Locating a required band gap among crystals of space group Amm2 that contain phosphorus

Problem: 10 crystals of space group Amm2 that contain phosphorus are candidates for a band gap of 2.50 eV, within 0.07 eV. We calculate them one by one with GLLB-SC in GPAW 26.7.0. Before these calculations, the crystal structures were relaxed with PBEsol.

Each candidate's mean atomic mass is available from the start:

```
candidate	mean atomic mass (u)
Al2GaInAs3P	62
AlIn3AsP3	67
Al3InP4	40
Al2In2As3P	67
GaIn3P4	67
Ga4As3P	67
GaIn3As2P2	78
Al2Ga2Sb3P	74
Al2Ga2As3P	56
AlGa3P4	45
```

For crystals of space group Amm2 that contain phosphorus, earlier results show that those with a higher mean atomic mass mostly have a smaller band gap, so the choice follows mean atomic mass.

The search begins with Al2Ga2Sb3P, giving 0.56 eV. Too low, so the next pick has a lower mean atomic mass: Al3InP4, 40 u, giving 2.48 eV. This is the one looked for. It agrees with 2.50 eV within the tolerance.